Calculations with LDA in the unnamed plane-wave code are used to find the pressure at which TiSi5N8 (I-4) has a volume per atom of 9.63 Å³, within 0.02 Å³. Only the settings 0, 3, 6 and 9 GPa are supported for runs.

The search starts at 0 GPa, where the result is 9.87 Å³.
The result is too high, and because pressure lowers the volume per atom, the search moves to 6 GPa. This run gives 9.64 Å³.
That lies within the tolerance, which ends the search.